## Searching crystals that contain zinc for a given volume per atom

Here's the question. We have 10 crystals that contain zinc. Which one has a volume per atom of 22.880 Å³, within 0.600 Å³? We calculate the volume per atom with MACE-MPA-0+D3(BJ) in MACE, one candidate at a time. For each candidate we already know the mean atomic mass. Here it is:

| candidate | structure | mean atomic mass (u) |
|---|---|---|
| ScZnAlO4 | R3m | 29 |
| ZnSe | P4/nmm | 72 |
| ZnSe3C | R-3c | 63 |
| ZnAl2GeN4 | Pm | 31 |
| Zn3AlInO6 | R3m | 39 |
| MgZnSeS | P3m1 | 50 |
| Zn2TeS | R3m | 73 |
| MgZnCdTe3 | P3m1 | 97 |
| ZnBe3Se4 | R3m | 51 |
| Zn2TeSe | P-4m2 | 84 |

Earlier results on crystals that contain zinc tell us something. Mean atomic masses and volumes per atom mostly rise together there. A higher mean atomic mass points to a larger volume per atom. That guides the search. For Zn2TeSe, the volume per atom is 25.641 Å³. That's our starting point. Too high. So next we want a lower mean atomic mass. That's Zn2TeS, at 73 u. It gives 23.611 Å³. Put a straight line through the last two results. It puts the target at a mean atomic mass of about 69 u. Of those left, ZnSe comes closest, at 72 u. It gives 22.692 Å³. So the answer is ZnSe, with 22.692 Å³. We needed three runs to get there.